### Search over biaxial strain in the (0001) plane for a target strain normal to the plane of GaAlN2 (R-3m)

The aim is a strain normal to the plane of -0.6 % for GaAlN2 (R-3m), within 0.1 %, and the biaxial strain in the (0001) plane needed for it is determined by calculation (LDA, GPAW). Runs are possible at -2, -1, +1 and +2 % and at no other settings.

A first run was made at -2 %, giving 0.7 %.

It is known that a crystal that is stretched in a plane usually gets thinner across it. As the current value is too high, -1 % is chosen for the next run, and a value of 0.3 % is obtained.

Drawing a straight line through the last two results gives about +1.2 % for the target. At +1 %, the nearest setting available, -0.3 % was found.

A linear estimate from the last two runs places the target near +2.0 %. The closest available setting is +2 %, where -0.6 % was obtained.

This agrees with the target of -0.6 % within the tolerance. The search is therefore completed, after four runs.